## Strain along [0001] under uniaxial stress as a control on the maximum zone-centre phonon frequency without LO shift of AlBP2 (R3m)

For AlBP2 (R3m), the question is which strain along [0001] under uniaxial stress yields a maximum zone-centre phonon frequency without LO shift of 715.0 cm⁻¹ within 1.0 cm⁻¹. Calculations with PBEsol, carried out in GPAW 26.7.0, provide the answer. It should be kept in mind that the calculations were restricted to -0.8, 0, +0.8 and +1.6 %.

We begin at 0 %, where the calculation yields 706.6 cm⁻¹.
Being below the target, this result calls for a second run to fix the direction. At +1.6 %, the value is 688.2 cm⁻¹.
The last two runs, joined by a straight line, point to roughly -0.73 %. At -0.8 %, the closest setting available, the value is 715.5 cm⁻¹.
With the result now inside the tolerance, the search ends. It required three runs in all.

All runs mentioned in this section appear in the table below, listed chronologically.

\begin{tabular}{lr}
\hline
strain (\%) & max. phonon at Γ, no LO shift (cm⁻¹) \\
\hline
0 & 706.6 \\
1.6 & 688.2 \\
-0.8 & 715.5 \\
\hline
\end{tabular}